Determination of the strain along [0001] under uniaxial stress at which B2SbAs (R3m) attains a specified uniaxial stress

The aim is to find the strain along [0001] under uniaxial stress at which B2SbAs (R3m) has a uniaxial stress of -9.8 GPa, to within 0.9 GPa. Calculations were performed with LDA using CP2K. The search is restricted to the computed settings, namely -3, -1.5, +1.5 and +3 %.

The run at +1.5 %, the first of the series, gives 4.2 GPa. As more stretching needs more tensile stress, and the value obtained so far was too high, the search continued with -1.5 %. The result was -4.5 GPa. On a straight line through the last two results, the target lies at approximately -3.3 %. At -3 %, the closest available setting, the value is -9.2 GPa. This value lies within the tolerance of the target, and the search stops after three runs.